Sought: which of 9 crystals of space group F-43m has a density of 10.1 g/cm³, within 0.4 g/cm³. The density is calculated with LDA in VASP 6.6.1, one candidate at a time.

Each candidate's mean atomic mass is known from the start. The values are as follows.

```
candidate  mean atomic mass (u)
NiAu2Sn                     143
ZrAgIr4                     161
FeCoRhSi                     61
MnAgPtSn                    119
InCu2Ag                      87
Tm4MgHgS8                    83
GaAlSb2                      85
NbVMo2                       84
NbWMo2                      117
```

The choice was guided by earlier results for crystals of space group F-43m: where the mean atomic mass is higher, the density is mostly higher as well.

For GaAlSb2, taken first, the density is 5.0 g/cm³.

Below target, so the next candidate has a higher mean atomic mass: MnAgPtSn at 119 u, giving 12.3 g/cm³.

The last two results, joined by a straight line, point to a mean atomic mass of about 109 u. Nearest among those left is NbWMo2 (117 u), which gives 12.4 g/cm³.

Against the rule of thumb, NbWMo2 moved the result away from the target. Clearly the mean atomic mass is not the only factor, and the search goes on. To bring the result down, InCu2Ag is calculated next, with a lower mean atomic mass of 87 u. It gives 9.9 g/cm³.

With this, a crystal matching the target of 10.1 g/cm³ is identified. The search ends here.